**Finding the strain along [110] under uniaxial stress that gives Ti2TaNbRu4 (P4/mmm) its wanted mean nearest-neighbour distance**

We ask at which strain along [110] under uniaxial stress the mean nearest-neighbour distance of Ti2TaNbRu4 (P4/mmm) reaches 2.7092 Å, within 0.0005 Å, and answer this with calculations using PBE in VASP 6.6.1. Runs are available at -2, -1, 0, +1 and +2 % and at no other settings.

Starting at 0 %, we find 2.7066 Å. The search now has a value that is too low. Because stretching a crystal usually moves its atoms apart, it turns to +2 %, and this run produces 2.7115 Å. The two most recent runs define a straight line that meets the target at about +1.1 %. The run at +1 %, the nearest available setting, gives 2.7090 Å. This meets the target of 2.7092 Å within the tolerance, so no further runs are needed.